**Which strain along [110] under uniaxial stress gives AlGaW6 (Pm-3) the wanted transverse strain**

Question: at which strain along [110] under uniaxial stress does the transverse strain of AlGaW6 (Pm-3) reach -0.3 %, within 0.1 %? Answered by calculations with PBEsol in VASP. Runs can be set up at -2.4, -1.2, +1.2 and +2.4 %. Intermediate settings are not possible.

Initial setting -1.2 %. Result: 0.4 %. Current value: too high. Since a crystal that is stretched in one direction usually shrinks across it, the next setting is +1.2 %. Result: -0.3 %. That meets the target -0.3 % within tolerance. Search stopped after two runs.